Among 11 crystals that contain sulfur I want to find one with an elastic constant C11 of 53 GPa, within 2 GPa. The elastic constant C11 is computed with SevenNet-0 in SevenNet 0.13.0 for one candidate after another.

Earlier calculations give me the formation energy for each candidate, as follows.

```
candidate          formation energy (eV/atom)
MgZnCd2S4 (R3m)                        -0.858
MgZn5Se3S3 (P3m1)                      -0.853
BeCu3S4 (P-43m)                        -0.398
Mg6ZnS7 (R-3m)                         -1.285
CaYPS (P4/mmm)                         -1.814
Pb2SeS (R-3m)                          -0.557
ZnS (wurtzite)                         -0.808
Zn3BeS4 (P3m1)                         -0.832
Zn2CdHgS4 (P3m1)                       -0.564
Zn3CdSeS3 (R3m)                        -0.732
Hg3TeS2 (P3m1)                         -0.127
```

Earlier results for crystals that contain sulfur show that those with a higher formation energy mostly have a lower elastic constant C11. I use this to guide my choice.

For Pb2SeS, the first candidate, I find 72 GPa. Too high, then. I move to Hg3TeS2, whose formation energy is higher at -0.127 eV/atom, and get 52 GPa. That is within the tolerance, so this is the crystal I was looking for.